The biaxial strain in the (0001) plane at which HfCd2 (P6_3/mmc) reaches the target in-plane stress

For HfCd2 (P6_3/mmc), the in-plane stress is to be brought to 2.66 GPa, within 0.30 GPa, by varying the biaxial strain in the (0001) plane. Calculations with PBE in CP2K 2026.2 supply the values. No setting other than -2, -1, +1 and +2 % is available for a run.

Starting at +1 %, the calculation returns 1.56 GPa.

The current result is too low, and more stretching needs more tensile stress. This points to +2 % as the next setting. The run there gives 2.84 GPa. The target was 2.66 GPa. This result is within the tolerance, so no further run is needed.